### Finding the shear strain ε_xy that gives Cu (fcc) a target shortest interatomic distance

The goal is a shortest interatomic distance of 2.437 Å, within 0.002 Å, for Cu (fcc), and the setting we vary is the shear strain ε_xy. All runs use LDA in the unnamed plane-wave code. Because runs can only be done at 0, +0.29, +0.57, +0.86, +1.14, +1.43, +1.71 and +2 %, the question has to be settled at one of these settings.

A first run at 0 % comes out at 2.488 Å. Since the extreme setting we began with gave a value that was too high, the search could only proceed in one direction. Running +0.57 % next gave 2.474 Å.

A straight line through the last two runs reaches the target at about +2.08 %. The nearest available setting is +2 %, and it gives 2.438 Å. With 2.438 Å at +2 %, the target of 2.437 Å is met, and the search ends after three runs.

Here is the full list of runs from this page, kept in the order we ran them.

```
strain (%)  shortest distance (Å)
0                           2.488
0.57                        2.474
2                           2.438
```